Search among 9 crystals of space group Cm for a volume per atom of 10.71 Å³, within 0.70 Å³. Method: PET-OMat-S in UPET, one candidate per run.

The mean atomic mass of each candidate is already known:

```
candidate      mean atomic mass (u)
Co4Ni2PtIrSi8                    60
Zr2Ta3NbN3                       96
ScAl4GaN6                        26
CoNi2RuSi8                       42
SiGeSnN4                         39
Fe4CoNiPt2                       91
AlIn4SbAs5P                      84
Ge4SnTe4S                        95
AlGa2In2As2P3                    64
```

The choice relies on earlier results for crystals of space group Cm: where the mean atomic mass is higher, the volume per atom is mostly larger.

Candidate 1, AlGa2In2As2P3: volume per atom 24.05 Å³. A candidate with a lower mean atomic mass should bring the value down. The next one is SiGeSnN4, whose mean atomic mass is 39 u, and it gives 10.73 Å³. This crystal matches the target of 10.71 Å³. The search ends after two runs.